## Locating a target transverse speed of sound among crystals of four elements

Among 17 crystals of four elements, one with a transverse speed of sound of 2.580 km/s, within 0.080 km/s, is sought. Candidates are calculated one at a time with PET-OMat-S in UPET 0.3.1.

Earlier calculations supply the mean nearest-neighbour distance of the candidates, which the table below collects.

```
candidate	mean nearest-neighbour distance (Å)
LiLu2ZnIn2 (P-6m2)	2.9070
Ag2SnPbS4 (C2/m)	2.7157
MgCd2Se2S (Cmc2_1)	2.5511
GaInAsP (Pmm2)	2.4868
BaCaMo2O8 (I-4)	1.9279
MgCdGe2As4 (I-4)	2.5242
Hf5NbCN5 (P3m1)	2.2590
Mn2AlCo4Ge (P4/mmm)	2.4705
Mg6CdTe4Se3 (R3m)	2.6981
GaIn4Sb3As2 (Cm)	2.6751
YGaIn2O6 (P-6m2)	2.1048
Ti2V2Si3Ge (Fmm2)	2.5902
ZrNbW2N4 (Pmm2)	2.1833
Hf2TaNb2C5 (C2/m)	2.2592
LiAg2PS4 (I-42m)	2.2514
Ni3PdSiGe3 (Pm)	2.3761
Ga3InSb2As2 (P3m1)	2.6002
```

The choice is guided by earlier results for crystals of four elements, in which the transverse speed of sound is mostly lower where the mean nearest-neighbour distance is larger. The calculation for Hf2TaNb2C5, taken first, yields 4.025 km/s. Since the result is too high, Mg6CdTe4Se3 is taken next, with its larger mean nearest-neighbour distance of 2.6981 Å. It gives 1.865 km/s. A straight line through the two latest results suggests a mean nearest-neighbour distance near 2.5528 Å. The remaining crystal closest to it is MgCd2Se2S (2.5511 Å), with a result of 1.903 km/s. Since the result is too low, Ni3PdSiGe3 is taken next, with its smaller mean nearest-neighbour distance of 2.3761 Å. It gives 2.539 km/s. This is the crystal in question, and no further candidates need be examined.